### Screening single layers for a chosen electron affinity

The task: find which of 10 single layers reaches an electron affinity of 6.4 eV, within 0.1 eV, calculating one candidate at a time with rSCAN in GPAW 26.7.0. Before these calculations, all structures had been relaxed with PBE. Earlier calculations supply the following values of band gap:

| candidate | band gap (eV) |
|---|---|
| Ga3TeS2 | 2.050 |
| GaInSe2 | 1.844 |
| Bi2Se3 | 1.393 |
| Ga3TeSe2 | 1.963 |
| ZnCdCl4 | 4.641 |
| TiSnS4 | 0.310 |
| HfSnS4 | 0.655 |
| Ga6Te2Se3S | 1.997 |
| Sb2Se3 | 0.959 |
| As2Se3 | 0.861 |

Among single layers, a larger band gap mostly goes with lower values of electron affinity, according to earlier results. The search uses this. First comes Ga3TeS2, which gives 3.9 eV. That is too low, so a crystal with a smaller band gap comes next: TiSnS4, with 0.310 eV. It gives 6.5 eV. This crystal is the one looked for, found after two runs.